## Searching crystals that contain nitrogen for a target density

Among 12 crystals that contain nitrogen, we look for a density of 8.166 g/cm³, within 0.300 g/cm³. One candidate at a time, PBE calculations in VASP give the density.

For each candidate we already know the mean atomic mass, as listed below.

| candidate | structure | mean atomic mass (u) |
|---|---|---|
| HfTi2TaN4 | P3m1 | 64 |
| Ti4C3N | Pm-3m | 30 |
| Nb2CN | Pmmm | 53 |
| Hf2NbC2N | I4mm | 81 |
| GeSn2N4 | Pm | 52 |
| ZrTiW2N2 | Amm2 | 89 |
| RbAlCuN2 | P-4m2 | 41 |
| AlGaIn2As2N2 | Pmm2 | 63 |
| Ba2H3S6N | P-62m | 40 |
| TaNbN2 | P-3m1 | 75 |
| ZrTi2N3 | P-3m1 | 38 |
| Fe3PdN | Pm-3m | 58 |

Earlier results for crystals that contain nitrogen suggest a rule of thumb. If the mean atomic mass is higher, the density is mostly higher as well, and this steers the search. Our first calculation, for RbAlCuN2, yields 3.926 g/cm³. The result is too low. Next comes HfTi2TaN4, whose mean atomic mass is higher at 64 u, and it yields 10.164 g/cm³. A straight line through the last two results puts the target at a mean atomic mass of about 57 u. Of the crystals left, Fe3PdN comes nearest, with 58 u. It gives 8.326 g/cm³. This crystal matches the target of 8.166 g/cm³, and the search ends.